Picking one of the crystals of four elements by its mean nearest-neighbour distance

Our question: which of 10 crystals of four elements has a mean nearest-neighbour distance of 2.077 Å, within 0.020 Å? We calculate the mean nearest-neighbour distance for one candidate at a time, with AM05+U in VASP 6.6.1.

Each candidate's mean atomic mass is known in advance. The table gives it:

\begin{tabular}{lrr}
\hline
candidate & structure & mean atomic mass (u) \\
\hline
Sr2ZrTiO6 & P4mm & 41.03 \\
Sr2ZrTiO6 & P4/mmm & 41.03 \\
MgZn3Se2S2 & P3m1 & 55.31 \\
GaInCu2O4 & P-3m1 & 46.95 \\
GaCuSeS & Cc & 61.08 \\
ScGaCu2O4 & P-3m1 & 38.22 \\
Ca2ZrTiO6 & P4/mmm & 31.52 \\
SrTi2PbO6 & Pmm2 & 48.65 \\
Mg2Zn2SeS3 & P3m1 & 44.32 \\
Ba2TiSnO6 & Fm-3m & 53.72 \\
\hline
\end{tabular}

Among crystals of four elements, a higher mean atomic mass mostly goes with a larger mean nearest-neighbour distance. This guides our choice.

We start with Ba2TiSnO6. The result is 2.175 Å. Above the target, so the next candidate should have a lower mean atomic mass. SrTi2PbO6, at 48.65 u, gives 2.071 Å. This crystal meets the target, 2.077 Å, and we stop after two runs.